The biaxial strain in the (100) plane is sought at which the mean nearest-neighbour distance of Fe2CoNi (Pmmm) comes to 2.437 Å, to within 0.003 Å. Runs use PBEsol with VASP. The answer is limited to the computed settings, which are 0, +1, +2 and +3 %.

Starting at +2 %, the run gives 2.446 Å. The value lies above the target, and a probe at +3 % follows to find the direction. It returns 2.429 Å. The target of 2.437 Å lies between the results for +2 % and +3 %, which are neighbouring settings, but neither result is within the tolerance. The closest is +3 %, with 2.429 Å. A straight line between the two results reaches the target at about +2.5 %.